Which of these 9 crystals that contain aluminium has a Young's modulus of 62.8 GPa, to within 9.0 GPa? To find out, we calculate the Young's modulus for one candidate at a time, using MACE-MPA-0 in MACE.

Here are the candidates together with their formation energies, taken from earlier calculations.

| candidate | structure | formation energy (eV/atom) |
|---|---|---|
| AlAgAs2P2 | C2 | -0.029 |
| AlBO3 | R-3c | -2.866 |
| AlIn3N4 | P-43m | -0.299 |
| Y2AlInO6 | R3 | -2.983 |
| Al3GaSbAs2P | Cm | -0.379 |
| Al2Ga4SbAs5 | P3m1 | -0.347 |
| AlCuIr | P3m1 | -0.230 |
| Y3Sc2AlN6 | C2/m | -1.560 |
| AlCu2Ag | P4mm | -0.067 |

Among crystals that contain aluminium, a higher formation energy mostly goes together with a lower Young's modulus, as earlier results show. This gives us a useful hint for choosing the next candidate.

First we take AlIn3N4, for which the Young's modulus is 152.7 GPa. The result is above the target. Moving to a higher formation energy leads to AlAgAs2P2, whose formation energy is -0.029 eV/atom. The calculation gives 42.2 GPa. The last two results define a straight line, and that line meets the target at a formation energy of about -0.079 eV/atom. Of the remaining candidates, AlCu2Ag, with -0.067 eV/atom, is the best match. It gives 67.2 GPa. This matches the target of 62.8 GPa, so this crystal is the one we were looking for. The search took three runs.